A target electron affinity among films that contain gallium

There are 14 films that contain gallium to choose from. We want one whose electron affinity is 4.551 eV, within 0.060 eV, and we calculate one candidate at a time with vdW-DF-C09 in SIESTA 5.4.2. Before these calculations, each structure had been relaxed with PBEsol. Before we begin, it helps to see what is known. Earlier calculations give the following band gaps for the candidates.

| candidate | crystal structure | film | band gap (eV) |
|---|---|---|---|
| GaIn2AsP2(010) | Imm2 | 18.4 Å | 0.878 |
| Ga2PN(11-20) | P3m1 | 3.5 Å | 2.215 |
| GaInSbN(11-20) | R3m | 3.9 Å | 1.559 |
| Ga3SbP2(11-20) | P3m1 | 8.0 Å | 0.875 |
| AlGa3AsP3(11-20) | R3m | 9.7 Å | 0.852 |
| Al3Ga2AsP4(11-20) | R3m | 3.9 Å | 1.995 |
| Ga3AsP2(100) | I-4m2 | 7.8 Å | 1.046 |
| GaP(110) | zinc blende | 5.8 Å | 0.306 |
| Li3Al2GaO6(010) | C2/m | 4.3 Å | 2.400 |
| Ba3GaN3(0001) | P6_3/m | 11.4 Å | 0.680 |
| AlGa2SbAs2(100) | Pmn2_1 | 4.1 Å | 1.552 |
| AlGa5N6(10-10) | P31m | 14.3 Å | 2.160 |
| Ga2AsP(110) | – | 8 Å, As at the surface | 0.978 |
| GaIn2As3(010) | Cc | 6.3 Å | 0.330 |

We can make use of earlier results for films that contain gallium. In those, the band gap and the electron affinity mostly move in opposite directions, so a larger band gap points to a smaller electron affinity.

1. The search opens with Ba3GaN3(0001), whose electron affinity turns out to be 1.650 eV.
2. That is too low, so next we pick a crystal with a smaller band gap: GaP(110), at 0.306 eV. It gives 4.987 eV.
3. A linear estimate from the last two results points to a band gap of about 0.355 eV. Among the remaining crystals, GaIn2As3(010) is closest at 0.330 eV, and it yields 4.658 eV.

Let us take stock. The results so far, combined with the rule that guided our choices, say that the crystal we seek should have a band gap between 0.330 eV and 0.680 eV. Checking the list of untried candidates, we find none in this range. The search therefore ends without a find. For comparison, the closest value seen across three runs was 4.658 eV, for GaIn2As3(010).